The volume per atom of CaO (rock salt) as we varied the strain along [110] under uniaxial stress

We wanted to find the strain along [110] under uniaxial stress at which CaO (rock salt) had a volume per atom of 14.07 Å³, give or take 0.01 Å³. For that we ran rev-vdW-DF2 in CP2K 2026.2. Only the settings -1.6, -0.8, 0, +0.8 and +1.6 % are admissible for the calculations.

To begin with we ran at 0 %, and the result was 14.00 Å³. Since stretching a crystal usually gives it more volume, and our value was too low, we went to +1.6 % next. It came out at 14.13 Å³. A straight line through the last two runs reached the target at about +0.86 %. The nearest setting available was +0.8 %, and it gave 14.07 Å³. So we had hit the target within the tolerance and stopped.